The exercise asked which of 16 crystals that contain carbon had a volume per atom of 9.246 Å³, within 0.500 Å³. The volume per atom was calculated with rev-vdW-DF2 in Quantum ESPRESSO 7.5, one candidate at a time. For every candidate, the mean atomic mass had been known beforehand. The table below gave it.

```
candidate      structure  mean atomic mass (u)
NbSiC2               R3m                    36
InAgB2C2           P-3m1                    45
Si4Ge2SnC3           R3m                    41
Pb2Te5SeC           P3m1                   127
NaC12             P6/mmm                    13
HfC                 P3m1                    95
Ge5PbC2             P3m1                    74
Ta2Ge2SnC           P3m1                   106
TaSiSnC             P3m1                    85
SiGe5C2             P3m1                    52
SiGe6C3              R3m                    50
BaPbC2S2N2Cl2         Pm                    53
HfSiC2             P-6m2                    58
Hf2Si4Ge3C3         P3m1                    60
Ge2Sn3Pb3C4         P3m1                    98
GePb2C              P3m1                   125
```

Among crystals that contain carbon, earlier results showed that the volume per atom was mostly larger where the mean atomic mass was higher. The search followed this trend.

A first run was made for NbSiC2, giving 12.737 Å³. Being too high, the result led to the choice of NaC12, a crystal with a lower mean atomic mass of 13 u, which yielded 9.482 Å³. With the value inside the tolerance around the target of 9.246 Å³, this crystal was the answer, found after two runs.